The target is a maximum gap near the Fermi level of 2.574 eV, with a tolerance of 0.080 eV, among 9 point defects in crystals that contain sulfur. Each candidate is calculated in turn with r2SCAN in GPAW.

The table below lists the distance to the site's neighbours of each candidate, taken from earlier calculations.

| candidate | crystal structure | defect | mean distance to neighbours (Å) |
|---|---|---|---|
| SiS2 | I-42d | 25% As | 2.359 |
| Zn8Se3S5 | P3m1 | 12.5% Cu | 2.354 |
| ZrSn3S8 | R-3m | P-doped, cell of 24 atoms | 2.568 |
| Pb3TeS2 | P-3m1 | Cl-doped, cell of 24 atoms | 3.219 |
| LiHS | Pmc2_1 | Br-doped, cell of 24 atoms | 2.512 |
| Cd4Se3S | P-43m | Al-doped, cell of 32 atoms | 2.398 |
| LiInS2 | I-42d | 25% Sb | 2.807 |
| ZnS | Imm2 | 25% P, +0.75% biaxial strain in the (110) plane | 2.308 |
| Ba3SeS2 | P-6m2 | 8.33% La | 3.052 |

For point defects in crystals that contain sulfur, earlier results suggest that the maximum gap near the Fermi level is mostly smaller where the distance to the site's neighbours is larger. Candidates are chosen with this in mind. Starting with Cl-doped Pb3TeS2, the calculation gives 0.234 eV. Since the value is below the target, a candidate with a smaller distance to the site's neighbours is chosen: Zn8Se3S5 with 12.5% Cu, at 2.354 Å. Its result is 1.328 eV. With the result too low, ZnS with 25% P follows, having a smaller distance to the site's neighbours of 2.308 Å. It gives 2.583 eV. The search ends here, since this crystal meets the target of 2.574 eV.